For MnNi (CsCl type), we look for the biaxial strain in the (110) plane giving a volume per atom of 12.509 Å³, accepting results within 0.030 Å³. The calculations use PBE in VASP. Only the settings -1.2, 0, +1.2 and +2.4 % are available for runs in this workflow.

We start at 0 %, which gives 12.167 Å³. Because stretching a crystal usually gives it more volume and the current value is too low, the workflow selects +2.4 % as the next setting. It returns 12.514 Å³. As this falls within the tolerance, the search is complete after two runs.